### Tuning the lattice parameter b of SiGe2Sn (Pmm2) by pressure

My aim in this section is to find the pressure at which SiGe2Sn (Pmm2) attains a lattice parameter b of 4.1649 Å, to within 0.0040 Å. The calculations were done with GFN1-xTB, using tblite 0.8.0. Calculations are available only at the following settings: 0, 1, 2, 3 and 4 GPa.

A first calculation at 0 GPa yields 4.2188 Å. The search has so far produced a value that is too high. As pressure usually shortens the lattice parameters, the setting to try next is 1 GPa. Its result is 4.1972 Å. The direction was right, the distance too small. Going on to 2 GPa, I find 4.1794 Å. The straight line through the previous two results meets the target near 2.8 GPa. I chose 3 GPa as the closest setting and obtained 4.1631 Å. This lies within the tolerance of the target, so I end the search here, after four runs.